This search finds the strain along [010] under uniaxial stress that gives ZrTi2PtSi4 (Pm) a mean nearest-neighbour distance of 2.5642 Å, within 0.0010 Å. Each run is a PET-OMat-S calculation in UPET 0.3.1. Only the settings -1.5, 0, +1.5 and +3 % can be computed.

The first run, at -1.5 %, gives 2.5577 Å. The value so far is too low. Since stretching a crystal usually moves its atoms apart, the next run uses +1.5 %, which gives 2.5713 Å.

A straight line through the two latest results meets the target near -0.1 %, so the next run uses 0 % and gives 2.5635 Å. That result meets the target of 2.5642 Å within the tolerance. The search stops after three runs.

The runs, in the order performed, are as follows.

```
strain (%)  mean nearest-neighbour distance (Å)
-1.5                                     2.5577
1.5                                      2.5713
0                                        2.5635
```